The transverse strain of GaAlP2 (P3m1) depends on the strain along [0001] under uniaxial stress, and PBEsol runs in VASP 6.6.1 are used to find where it reaches -0.20 %, within 0.04 %. Only the settings -2, -1, +1 and +2 % are supported for runs.

The first run, at -1 %, gives 0.20 %. The result is too high, and because a crystal that is stretched in one direction usually shrinks across it, the search moves to +2 %. This run gives -0.36 %. Drawing a straight line through the last two results puts the target near +1.1 %. The next run uses +1 % and gives -0.19 %. That lies within the tolerance, which ends the search.